The task is to determine the biaxial strain in the (100) plane that brings the mean nearest-neighbour distance of Ni3Ru7 (Amm2) to 2.563 Å ± 0.003 Å, by calculations with PET-OMat-S in UPET 0.3.1. The accessible settings are limited to -1.6, -0.8, 0, +0.8 and +1.6 %.

The search begins at +0.8 %, which gives 2.592 Å. The current result is too high, and stretching a crystal usually moves its atoms apart. This points to −0.8 % as the next setting. The run there gives 2.565 Å. This meets the tolerance. The search is complete.